To find the pressure at which the change in volume per atom of ZrTiSiGe (Pm) comes to -5.956 % within 0.300 %, we ran LDA calculations in Quantum ESPRESSO 7.5. Calculations could be set up at 3, 6, 9 and 12 GPa and at no other settings.

We started at 6 GPa, which gave -3.606 %. Because the value was too high and one run gave no direction, we made a second run at 12 GPa. It came out at -6.644 %. The target lay between the results at 6 GPa and 12 GPa, so the next run was at 9 GPa, between the two. It gave -5.191 %. Results for 9 GPa and 12 GPa, two neighbouring settings, enclosed the target of -5.956 %. Both lay outside the tolerance, so the search stopped without a match. Of the two, 12 GPa was closer with -6.644 %, and a linear estimate put the target at about 10.6 GPa.